Finding the share of Te replaced by Se that gives MgCdTeS (P3m1) the density we want

This example shows how to search for the share of Te replaced by Se that brings the density of MgCdTeS (P3m1) to 4.24 g/cm³, within 0.01 g/cm³. Each run is a PET-MAD-S 1.6 calculation in UPET. You cannot pick any setting you like, though. A run can be carried out at 0, 33.3, 66.7 and 100 % only.

Starting at 66.7 %, we obtain 4.09 g/cm³. This is below the target. To see which way to move, we need a second run, so we try 0 % and get 4.24 g/cm³. That falls within the tolerance, and the search is complete.